## Screening zinc vacancies for a specified defect formation energy

The defect formation energy of 9 zinc vacancies is calculated one candidate at a time, with SevenNet-l3i5 in SevenNet 0.13.0, until one reaches 1.95 eV within 0.20 eV.

For each candidate, the outward shift of the neighbours from earlier calculations is:

```
candidate  crystal structure                                                                 defect  mean outward shift of neighbours (Å)
ZnAl2O4               spinel                                           Zn vacancy, cell of 27 atoms                                  0.09
Cu2ZnSnS4              I-42m                                           Zn vacancy, cell of 31 atoms                                 -0.09
Na2ZnS2                 Ibam                                           Zn vacancy, cell of 29 atoms                                  0.19
ZnS                    I-4m2  Zn vacancy, −1.2% biaxial strain in the (001) plane, cell of 31 atoms                                 -0.12
ZnSiO3                  C2/m                                           Zn vacancy, cell of 29 atoms                                  0.10
CaZnF4                I4_1/a                                           Zn vacancy, cell of 23 atoms                                  0.47
MgZn5O6                 C222                             Zn vacancy (site 2 of 3), cell of 23 atoms                                  0.20
Mg2Zn3O5                 R3m                             Zn vacancy (site 3 of 3), cell of 29 atoms                                  0.29
RbZn4As3              P4/mmm                                           Zn vacancy, cell of 31 atoms                                 -0.01
```

For zinc vacancies, earlier results link a larger outward shift of the neighbours to a higher defect formation energy in most cases. The choice follows this rule.

The first candidate is the Zn vacancy in ZnSiO3, with a defect formation energy of 4.10 eV.

This is too high, so the next candidate has a smaller outward shift of the neighbours: the Zn vacancy in ZnS, with -0.12 Å. It gives 2.06 eV.

This is within the tolerance, and the search stops at this crystal after two runs.